Search among 14 films that contain platinum for a density of states near the Fermi level of 1.5 states/eV per atom, tolerance 0.1 states/eV per atom. Each candidate run separately with PBE in Quantum ESPRESSO.

Mean nearest-neighbour distance of the candidates, from earlier calculations:

| candidate | crystal structure | film | mean nearest-neighbour distance (Å) |
|---|---|---|---|
| Al2NiPt(100) | Pmn2_1 | 8.3 Å | 2.493 |
| PdPtSiGe(100) | Pmn2_1 | 3.6 Å | 2.441 |
| ZrPtSi2(100) | Pmn2_1 | 8.2 Å | 2.545 |
| Pt2Si3(0001) | P6_3/mmc | 18.2 Å | 2.460 |
| PtSi(010) | Pnma | 7.3 Å | 2.389 |
| Pt2SiGe(100) | Pmma | 9.9 Å | 2.466 |
| NiPt3(111) | Cu3Au type | 6.7 Å | 2.698 |
| Pd2Pt(001) | I4/mmm | 5.9 Å | 2.771 |
| NiPtGe2(100) | Pmn2_1 | 5.5 Å | 2.397 |
| PdPt(110) | I4_1/amd | 7.0 Å | 2.674 |
| PtRu2(010) | Immm | 7.6 Å | 2.621 |
| GaPt(001) | P2_13 | 9.9 Å | 2.574 |
| Pt3Ge2(100) | Cmcm | 5.3 Å | 2.527 |
| Pt4Ru(110) | I4/mmm | 5.9 Å | 2.697 |

For films that contain platinum, a larger mean nearest-neighbour distance mostly goes with a higher density of states near the Fermi level. That is from earlier results. We use it to pick the next candidate. Began with Pt3Ge2(100), which gives 0.5 states/eV per atom. Too low a result points to a larger mean nearest-neighbour distance, and Pt4Ru(110), at 2.697 Å, is calculated next, yielding 1.6 states/eV per atom. The crystal we looked for is found. The search ends.